I searched 10 crystals that contain silver for an effective hole mass of 1.581 mₑ, allowing 0.050 mₑ either way, calculating one candidate at a time with r2SCAN in the unnamed plane-wave code.

From earlier calculations I already have the band gap of every candidate. They are listed here:

```
candidate     structure  band gap (eV)
Li2Ag2SO           Immm          1.458
CuAg2Se3C3N3         Cm          2.027
Ga2CuAgTe2S2         C2          0.769
AlGa2Ag3Se6          C2          0.635
La2GaAg3O6         C2/m          2.355
TaNbAg2O6           R-3          1.890
AgAuO              Cmme          0.769
Al3AgAs2Te2       P-4m2          1.189
SrAg2O2        I4_1/amd          1.792
Zn2AlAgSe3S          Cm          1.841
```

I chose candidates using a trend from earlier results for crystals that contain silver. Within this group, a larger band gap is mostly accompanied by a larger effective hole mass.

I calculated Zn2AlAgSe3S first. The result was 0.454 mₑ. Too low. I picked La2GaAg3O6 next, with a larger band gap of 2.355 eV, and obtained 1.548 mₑ. This crystal is the one I was looking for, so the search ends here.